The task is to determine the biaxial strain in the (001) plane that brings the band gap of InHF2 (P4/mmm) to 1.01 eV ± 0.01 eV, by calculations with PBEsol in ABINIT. The accessible settings are limited to -2.4, -1.6, -0.8 and 0 %.

A first calculation at 0 % yields 0.86 eV. A value too low at the extreme setting leaves settings on one side only. Of these, −1.6 % comes next. Its result is 0.96 eV.

By a linear estimate from the two most recent runs, the target lies at about −2.40 %. At −2.4 %, the nearest available setting, the result is 1.01 eV. This meets the tolerance. The search is complete.